Here the question is which of 13 crystals of two elements gives a mean nearest-neighbour distance of 2.454 Å. A deviation of 0.030 Å is allowed. The mean nearest-neighbour distance is calculated candidate by candidate, using LDA in VASP 6.6.1.

The mean atomic mass is already available for all candidates. The table gives it.

| candidate | structure | mean atomic mass (u) |
|---|---|---|
| SiGe2 | P-3m1 | 57.8 |
| Ti5Nb3 | Pm | 64.8 |
| Pd3Ir | P-3m1 | 127.9 |
| CoRu5 | P-6m2 | 94.0 |
| InNi3 | Pmmm | 72.7 |
| In2Se | Pn-3m | 102.9 |
| MoB | Cmcm | 53.4 |
| Cu3Au | Pmm2 | 96.9 |
| W2Mo | P-3m1 | 154.5 |
| Ge9Sn | Imm2 | 77.2 |
| MgO | rock salt | 20.2 |
| LaY | P4/mmm | 113.9 |
| CoGe | P6_3/mmc | 65.8 |

The choice is guided by earlier results. In crystals of two elements, the mean atomic mass and the mean nearest-neighbour distance mostly rise together. A higher mean atomic mass points to a larger mean nearest-neighbour distance.

First comes LaY. Its result is 3.509 Å.

The value is too high. The next crystal, MgO, has a lower mean atomic mass: 20.2 u. It gives 2.081 Å.

The last two results define a straight line. That line meets the target at a mean atomic mass near 44.7 u. So MoB is next, at 53.4 u. It yields 2.063 Å.

Against the rule of thumb, MoB moved the result away from the target. The mean atomic mass is not the only factor. The search continues. To bring the result up, we pick a crystal with a higher mean atomic mass, namely CoRu5 (94.0 u), and obtain 2.556 Å.

A straight line through the last two results puts the target at a mean atomic mass of about 85.6 u. Among the crystals left, Ge9Sn comes nearest, at 77.2 u. It gives 2.464 Å.

That is close enough to 2.454 Å. So this crystal is the answer. It took five runs.